Among crystals of two elements, a crystal with the wanted bulk modulus

We are looking among 11 crystals of two elements for one with a bulk modulus of 107.99 GPa, to within 6.00 GPa. Each candidate is calculated separately with PBEsol in GPAW.

For each candidate, the mean nearest-neighbour distance is known from earlier calculations and is given in the following table.

```
candidate,mean nearest-neighbour distance (Å)
Ag3Au (P4/mmm),2.87
HfCd2 (cubic Laves),2.93
OsP2 (Pnnm),2.28
TiN (rock salt),2.11
YAu (CsCl type),3.08
AlPd (CsCl type),2.64
YAu3 (Cu3Au type),3.03
NbGe (rock salt),2.60
Al3Ag (Cu3Au type),2.85
BaSi2 (P-3m1),2.70
YSb (rock salt),3.06
```

Earlier results for crystals of two elements show that those with a larger mean nearest-neighbour distance mostly have a lower bulk modulus. We use this to guide the choice among the candidates.

We start with Ag3Au, which gives 131.90 GPa. That is too high, so next we take a crystal with a larger mean nearest-neighbour distance: HfCd2, whose mean nearest-neighbour distance is 2.93 Å. It gives 107.56 GPa. That is within the tolerance, so this is the crystal we were looking for.